### Locating a prescribed Debye temperature among crystals of space group R-3m that contain oxygen

We seek, among 9 crystals of space group R-3m that contain oxygen, one whose Debye temperature is 241.7 K within 10.0 K, calculating the Debye temperature of one candidate at a time with PBEsol in the unnamed plane-wave code. Each candidate, with its mean atomic mass, which is already known:

| candidate | mean atomic mass (u) |
|---|---|
| PdIrO2 | 82.66 |
| Mg3ZnSn2O8 | 35.98 |
| Hf2CO | 96.25 |
| ScAuO2 | 68.48 |
| Cs2Pb2O3 | 104.03 |
| LiRhO2 | 35.46 |
| BaPbO2 | 94.13 |
| GaIn3Cd2O8 | 54.79 |
| LiNiO2 | 24.41 |

Trend for crystals of space group R-3m that contain oxygen from earlier results: higher mean atomic mass, mostly lower Debye temperature. The candidates are chosen accordingly.

First candidate: Mg3ZnSn2O8, with a Debye temperature of 507.1 K. Too high. Next candidate, higher in mean atomic mass: Hf2CO (96.25 u), with 437.0 K. The result exceeds the target. Next: Cs2Pb2O3, whose mean atomic mass is higher (104.03 u). Result: 164.1 K. Result: no crystal found. From the results so far and the rule that guided the search, the wanted crystal should have a mean atomic mass between 96.25 u and 104.03 u. No untried candidate lies in this interval. Closest result: Cs2Pb2O3, with 164.1 K.